## Search over strain along [001] under uniaxial stress for a target mean nearest-neighbour distance of InAlSb2 (Cm)

At which strain along [001] under uniaxial stress does the mean nearest-neighbour distance of InAlSb2 (Cm) reach 2.7014 Å, within 0.0008 Å? PBEsol calculations in VASP 6.6.1 answer this. Calculations are available only at -2, -1, 0, +1 and +2 %.

First run: 0 %, giving 2.7058 Å. The last result is too high. As stretching a crystal usually moves its atoms apart, the next candidate is -2 %, whose run gives 2.6975 Å. A straight line through the last two runs reaches the target at about -1.1 %. The nearest available setting, -1 %, gives 2.7016 Å. The result meets the target of 2.7014 Å within the tolerance. The search is complete.